We are looking for a crystal among 12 crystals of three elements whose minimum direct gap is 1.914 eV to within 0.200 eV. The minimum direct gap is calculated for one candidate after another, using PBE+D4 in CP2K. The structures themselves come from an earlier relaxation with PBE, not from the method used for the properties.

The mean atomic mass is already known for every candidate and is listed in the table below.

| candidate | structure | mean atomic mass (u) |
|---|---|---|
| Zn4CdSe5 | I-4m2 | 76.88 |
| Cd5Te2S3 | I-4m2 | 91.34 |
| Ga5As2P3 | I-4m2 | 59.14 |
| KNaTe | Pnma | 63.23 |
| Ga3AlN4 | R-3m | 36.52 |
| SrMgF4 | P4/mmm | 31.32 |
| Sr4As2O | I4/mmm | 73.76 |
| Li2CS3 | C2/m | 20.35 |
| Al2CS | R3m | 24.51 |
| KCu7O4 | C2/m | 45.66 |
| Li2CO3 | C2/m | 12.31 |
| Al3As2P | Imm2 | 43.63 |

Earlier results for crystals of three elements show that those with a higher mean atomic mass mostly have a smaller minimum direct gap. We used this to guide our choice of candidates.

Our first choice is Sr4As2O, with a calculated minimum direct gap of 1.323 eV.

That lies below the target, so we move to KNaTe, which has a lower mean atomic mass of 63.23 u. The calculation gives 1.892 eV.

This crystal fulfils the target of 1.914 eV. It is the one we were looking for, found after two runs.